Dependence of the lattice parameter a of BeSO4 (I-4) on pressure

This search addresses the pressure at which BeSO4 (I-4) attains a lattice parameter a of 3.89 Å (tolerance 0.03 Å), using UPET at the PET-OMAD-S level. Runs could be performed at 0, 4, 8, 12 and 16 GPa only.

An initial run at 0 GPa yields 4.55 Å. 4 GPa was tried next, because the value so far was too high and pressure usually shortens the lattice parameters. It gave 4.31 Å. Linear estimation based on the last two runs gives a setting of about 11.0 GPa. The run at 12 GPa, the closest available, results in 3.99 Å. A linear estimate from the last two runs places the target near 14.5 GPa, so the closest available setting, 16 GPa, is used next and yields 3.88 Å. This satisfies the target of 3.89 Å: at 16 GPa, a value of 3.88 Å is obtained after four runs.